Which of 11 crystals that contain aluminium has a formation energy of −3.346 eV/atom, within 0.100 eV/atom? Candidates are calculated one by one with r2SCAN+rVV10 in the unnamed plane-wave code. The table lists the known mean atomic mass of each candidate.

| candidate | structure | mean atomic mass (u) |
|---|---|---|
| Al2O3 | C2/m | 20.4 |
| Al2RhIr | Heusler | 87.3 |
| Al2GaSbAs2 | P3m1 | 65.9 |
| AlGa3PN3 | Cm | 38.6 |
| AlGa5P6 | R3 | 46.8 |
| AlGa2N3 | Fmm2 | 34.7 |
| Al5Ir | I4/mcm | 54.5 |
| Al3NiCuRh | Cmcm | 51.0 |
| TaAlO4 | Cmc2_1 | 45.3 |
| TiAlNiCu | F-43m | 49.3 |
| Sc2AlC2 | I4/mmm | 28.2 |

Earlier results for crystals that contain aluminium show that a higher mean atomic mass mostly comes with a higher formation energy. This guides the choice of candidate.

Run 1, TaAlO4: −2.985 eV/atom.

Result too high. Next candidate AlGa2N3, mean atomic mass 34.7 u, lower than before. Result −0.580 eV/atom.

AlGa2N3 breaks the rule of thumb. Other factors besides mean atomic mass matter here. Result too high. Next candidate Al2O3, mean atomic mass 20.4 u, lower than before. Result −3.346 eV/atom.

Target met. This crystal ends the search after three runs.